For SiGe (zinc blende), the minimum direct gap depends on the thickness of a hydrogen-capped film with (110) faces. Using HSE06@PBE in GPAW 26.7.0, we search for the thickness of a hydrogen-capped film with (110) faces that gives 2.9 eV, within 0.1 eV. All structures had been relaxed with r2SCAN before these calculations were made. Consider only 3.9, 7.8, 11.7 and 15.7 Å, since runs at any other setting are not possible here.

A first calculation at 7.8 Å gives 1.8 eV.

This is too low. One run does not show which direction raises the value, so a second run is made at 11.7 Å. It gives 1.6 eV.

The value moved away from the target, so we turn to 3.9 Å on the other side. The result is 2.9 eV.

This meets the target of 2.9 eV within the tolerance. The search ends after three runs.